This section reports on a search for the biaxial strain in the (001) plane at which PbCl2 (Pnma) attains a band gap of 4.12 eV, with a tolerance of 0.01 eV. All runs use r2SCAN in VASP 6.6.1. Calculations can be carried out only at the following settings: 0, +1.5, +3 and +4.5 %.

The initial run was made at 0 % and produced 4.31 eV. The first run used the setting at one end of the range, and its value came out too high. That leaves only the settings on one side, so +3 % is tried next. It gives 4.19 eV. A linear estimate from the last two results places the target at about +4.8 %. The run was made at +4.5 %, the closest setting available, and yielded 4.12 eV. The result is within the tolerance, so no further runs are required.